Using PET-OMat-S in UPET, I calculate the bulk modulus of 10 crystals that contain lead one at a time until one reaches 75.06 GPa within 2.00 GPa.

I list below the known mean nearest-neighbour distance of the candidates, as obtained in earlier calculations.

| candidate | structure | mean nearest-neighbour distance (Å) |
|---|---|---|
| TiSnPbC | P3m1 | 2.2808 |
| LaPb3 | Cu3Au type | 3.5232 |
| CdW6PbSe6 | P-6 | 2.7505 |
| Si20Ge2SnPb | P1 | 2.3931 |
| Zn3GaNi3Pb | Amm2 | 2.5376 |
| Cd5PbS6 | C2/m | 2.7051 |
| GdYPt2Pb2 | R3m | 2.9205 |
| Al2SnPbO6 | Fm-3m | 2.0502 |
| YCoPb5 | P4/mmm | 3.0157 |
| Si3Ge8Sn2Pb | Cm | 2.4992 |

In earlier results for crystals that contain lead, the bulk modulus mostly went down when the mean nearest-neighbour distance went up. This guides the search.

I start with Cd5PbS6, which gives 61.16 GPa. That is too low, so I take a crystal with a smaller mean nearest-neighbour distance next: Si3Ge8Sn2Pb, whose mean nearest-neighbour distance is 2.4992 Å. It gives 51.59 GPa. The result for Si3Ge8Sn2Pb moved away from the target, against the rule of thumb, so the mean nearest-neighbour distance is not all that counts. I continue the search. With the value too low, the next choice is Al2SnPbO6, which has a smaller mean nearest-neighbour distance of 2.0502 Å and gives 149.93 GPa. The straight line through the last two results crosses the target at a mean nearest-neighbour distance near 2.3920 Å. The nearest candidate still open is Si20Ge2SnPb, with 2.3931 Å, and its result is 76.23 GPa. So the answer is Si20Ge2SnPb, with 76.23 GPa, reached after four runs.